**Biaxial strain in the (001) plane as a handle on the mean nearest-neighbour distance of BaSr2Ti3O9 (Cmmm)**

Which biaxial strain in the (001) plane gives BaSr2Ti3O9 (Cmmm) a mean nearest-neighbour distance of 2.1159 Å, within 0.0009 Å? Calculations with rigid-ion Morse in LAMMPS will tell us. Before guessing, remember that the setting can only be -1, 0, +1 and +2 %, because those are the runs we are able to do.

Our first run is at 0 %, and it returns 2.1293 Å.

With the value too high, and given that stretching a crystal usually moves its atoms apart, the next setting to try is −1 %. It gives 2.1164 Å. That is within the tolerance, so we stop.